We have 12 tellurium-doped crystals and want one with a gap between filled and empty levels of 0.482 eV, within 0.050 eV. The gap between filled and empty levels is calculated for one candidate at a time, with r2SCAN+D3(BJ) using the unnamed code. The following table shows the distance to the site's neighbours of the candidates, as found in earlier calculations.

| candidate | crystal structure | defect | mean distance to neighbours (Å) |
|---|---|---|---|
| MoSe2 | P6_3/mmc | Te-doped, cell of 24 atoms | 2.70 |
| SiS2 | CdI2 type | Te-doped, cell of 72 atoms | 2.60 |
| BiI | P-1 | Te-doped, cell of 32 atoms | 2.98 |
| HfSnSe2S2 | P3m1 | Te-doped, cell of 24 atoms | 2.85 |
| In5Sb2P3 | Imm2 | Te-doped, cell of 30 atoms | 2.90 |
| K3I2Cl | P-3m1 | Te-doped, cell of 24 atoms | 3.50 |
| Ga3Se2S | P3m1 | Te-doped, cell of 36 atoms | 2.61 |
| HfSe2 | – | Te-doped, sheet, cell of 48 atoms | 2.89 |
| GaSe | P6_3/mmc | Te-doped, cell of 32 atoms | 2.61 |
| HfSn2SeS5 | P3m1 | Te-doped, cell of 36 atoms | 2.84 |
| InSbS | C2/m | Te-doped, cell of 36 atoms | 2.86 |
| GaAs | zinc blende | Te-doped, cell of 54 atoms | 2.76 |

In earlier results for tellurium-doped crystals, the distance to the site's neighbours and the gap between filled and empty levels have mostly moved in opposite directions, so that a larger distance to the site's neighbours usually means a smaller gap between filled and empty levels. We follow this pattern when choosing the next candidate. We begin with Te-doped MoSe2. Its gap between filled and empty levels comes out as 0.956 eV. Too high. Te-doped In5Sb2P3, with a larger distance to the site's neighbours of 2.90 Å, comes next. It yields 0.000 eV. Below the target: a smaller distance to the site's neighbours is needed, and Te-doped HfSn2SeS5, at 2.84 Å, gives 0.480 eV. This crystal therefore meets the target, and the search stops after three runs.